Log: screening crystals with the cubic perovskite structure by band gap

Using G0W0@PBE in VASP, I compute the band gap of one candidate after another among 10 crystals with the cubic perovskite structure until one is at 2.5 eV to within 0.4 eV. I used structures relaxed beforehand with PBEsol.

Known beforehand for all candidates: the mean atomic mass, as follows.

| candidate | mean atomic mass (u) |
|---|---|
| RbPbBr3 | 106.48 |
| RbMgH3 | 22.56 |
| CsMgF3 | 42.84 |
| CsSnI3 | 126.46 |
| TiGeO3 | 33.70 |
| NaMgF3 | 20.86 |
| RbSnI3 | 116.98 |
| NaNbO3 | 32.78 |
| KZnF3 | 32.29 |
| CaLiF3 | 20.80 |

Previous results for crystals with the cubic perovskite structure link a higher mean atomic mass with a smaller band gap in most cases, and I choose the next candidate with that in mind. Candidate 1 is RbMgH3. Result: 4.3 eV. The result is above the target, so I picked CsMgF3, with a higher mean atomic mass of 42.84 u. Result: 10.6 eV. I expected CsMgF3 to come closer, but it moved away. The mean atomic mass does not tell the whole story. To bring the value down I chose CsSnI3, whose mean atomic mass of 126.46 u is higher. Its result is 0.8 eV. By a straight line through the last two points, the target lies at a mean atomic mass of about 111.95 u. Of the candidates left, RbSnI3 is closest with 116.98 u. It gives 0.8 eV. Too low. I moved to RbPbBr3, whose mean atomic mass is lower (106.48 u), and got 2.6 eV. Good enough: this crystal meets the target, and it took five runs.